Target: a formation energy of -1.241 eV/atom, within 0.050 eV/atom, for one of 12 crystals that contain gallium. Calculations are done one at a time with PBE in Quantum ESPRESSO.

The mean atomic mass, already known, is listed for each candidate:

```
candidate    structure  mean atomic mass (u)
Sc3Al4GaN8        R-3m                 26.54
V12GaSi3          Fm-3                 47.83
ScGa2InN4          R3m                 44.41
AlGa3Sb2As2        R3m                 78.69
GaInSb2           P3m1                107.02
YScGa2N4           R3m                 41.17
GaSi3            Fm-3m                 38.49
Nb3Cr3Ga2         Pmm2                 71.77
Ga2InBP4          P3m1                 48.62
GaBBi2            P3m1                124.62
AlGa2InAs4         R3m                 72.62
Ga3In3SbAs5         Pm                 87.50
```

Among crystals that contain gallium, a higher mean atomic mass mostly goes with a higher formation energy, according to earlier results. The choice follows this.

Beginning with GaInSb2 gives -0.110 eV/atom.

Since the value is too high, a crystal with a lower mean atomic mass is chosen next. This is GaSi3, with 38.49 u, and it gives 0.467 eV/atom.

For GaSi3 the value went the wrong way. The mean atomic mass alone does not decide the outcome. To bring the value down, Sc3Al4GaN8 is chosen (mean atomic mass 26.54 u, lower). Result: -1.247 eV/atom.

Match found. The search ends with this crystal.